To find a crystal with an electron affinity of 3.54 eV (within 0.20 eV) among 14 films with (001) faces, I ran rSCAN calculations in VASP, one candidate after another. For the geometries, I used structures that had been relaxed with PBEsol beforehand. The candidates' band gaps, from calculations done earlier, are set out in this table:

\begin{tabular}{lrrr}
\hline
candidate & crystal structure & film & band gap (eV) \\
\hline
TiSiO4(001) & P2\_1 & 4.8 Å & 1.21 \\
Ca2MgO3(001) & – & 14 Å, Mg at the surface & 3.48 \\
GeO2(001) & rutile & 7.2 Å & 1.14 \\
SrCa2O3(001) & – & 14 Å, Sr at the surface & 2.28 \\
SnTe(001) & rock salt & 12.5 Å & 0.50 \\
ThS2(001) & Pnma & 12.8 Å & 1.93 \\
Sc2SnSe2O3(001) & – & 10 Å, Se at the surface & 0.21 \\
RbK2Br3(001) & – & 10 Å, K at the surface & 4.89 \\
RbAg2Br3(001) & – & 10 Å, Ag at the surface & 1.87 \\
Sc2SnO5(001) & – & 10 Å, O at the surface & 3.89 \\
Sb3N5(001) & Cmcm & 15.6 Å & 0.42 \\
CaO(001) & – & 14 Å, Ca at the surface & 3.42 \\
SnF2(001) & P4\_12\_12 & 12.4 Å & 3.76 \\
Li2PtF6(001) & P4\_2/mnm & 4.6 Å & 2.88 \\
\hline
\end{tabular}

Within films with (001) faces, earlier results point to a smaller electron affinity for those with a larger band gap in most cases, so I used that as a guide.

1. I started with Sb3N5(001), which came out at 5.60 eV.
2. Too high, so I moved to a crystal with a larger band gap, namely ThS2(001) (1.93 eV), which gave 3.49 eV.

So this is the crystal in question, and the search ended after two runs.